### SiCO4 (C222_1): control of the effective hole mass by variation of the pressure

The pressure at which the effective hole mass of SiCO4 (C222_1) reaches 1.794 mₑ, within 0.020 mₑ, is determined from calculations with PBE in VASP. The set of settings for which runs are possible is limited to 0, 5, 10 and 15 GPa.

The initial run is performed at 0 GPa and gives 2.027 mₑ. Since the value at the extreme setting used first was too high, the search was continued on the only remaining side, with 10 GPa. A value of 1.786 mₑ was obtained. The result therefore agrees with the target of 1.794 mₑ within the tolerance, so no further runs were made. In total, two runs were required. Interpolating between the results, a value of exactly 1.794 mₑ corresponds to a setting of approximately 9.67 GPa.